Finding the pressure that gives ZrHfSe2O2 (Pmm2) a chosen volume per atom

This section describes a search: at which pressure does the volume per atom of ZrHfSe2O2 (Pmm2) come to 19.09 Å³, within 0.07 Å³? The calculations were done with PBEsol, using Quantum ESPRESSO 7.5. We can run the calculation at 0, 2, 4, 6 and 8 GPa, and at no other setting.

A first run at 0 GPa yields 19.61 Å³. The result so far is too high, and pressure lowers the volume per atom. On that basis the search continues with 2 GPa, which returns 19.24 Å³. The result moved toward the target without reaching it. Going further, to 4 GPa, gives 18.89 Å³. No setting reaches the target of 19.09 Å³ within the tolerance. The neighbouring settings 2 GPa and 4 GPa give results on either side of it, but neither is close enough. The closest is 2 GPa, with 19.24 Å³. A straight line between the two results reaches the target at about 2.9 GPa.

Below, the same runs are set out in a single table, in the order in which they were carried out.

| pressure (GPa) | volume per atom (Å³) |
|---|---|
| 0 | 19.61 |
| 2 | 19.24 |
| 4 | 18.89 |